We want the pressure at which Sc (hcp) has a lattice parameter c of 5.08 Å, give or take 0.01 Å. I used PBE in CP2K to find it. I can only run it at 0, 1.5, 3 and 4.5 GPa.

Starting at 0 GPa, I got 5.18 Å. The current value is too high. The relevant fact here is that pressure usually shortens the lattice parameters. Following it, the next setting is 1.5 GPa. That run gives 5.13 Å. From the last two runs, a linear estimate gives about 3.0 GPa. The closest available choice is 3 GPa. The result there is 5.08 Å. That is close enough to the target of 5.08 Å, and I stopped there.